The aim here is to find the pressure at which the lattice parameter a of CaTi2PbSO5 (Amm2) reaches 3.6007 Å, within 0.0020 Å. Calculations with PBE in the unnamed plane-wave code provide the answer. Because runs can only be performed at 0, 2.5, 5 and 10 GPa, the question comes down to choosing among these settings.

The first run, at 0 GPa, gives 3.6342 Å. It is known that pressure usually shortens the lattice parameters. Since the value found so far is too high, the search shifts accordingly to 2.5 GPa, where the result is 3.6153 Å. Fitting a straight line to the last two points puts the target near 4.4 GPa. At 5 GPa, the nearest setting available, the result is 3.6012 Å. The result sits close enough to the target to count as a hit, and the search finishes after three runs.